The task is to find the share of Eu replaced by Ba at which EuO (rock salt) has a maximum atomic spin moment of 6.667 μB, within 0.009 μB. I use PBE in the unnamed code for the calculations. You can choose among 0, 25, 50 and 75 %, since these are the settings at which runs can be done.

My first run, at 25 %, gives 6.639 μB. The value is below the target. With a single run I cannot tell the direction, so I try 50 % next and get 6.683 μB. No setting reaches the target within the tolerance. The neighbouring settings 25 % and 50 % give results on either side of 6.667 μB, but neither is close enough. The closest is 50 %, with 6.683 μB. A straight line between the two results reaches 6.667 μB at about 41 %.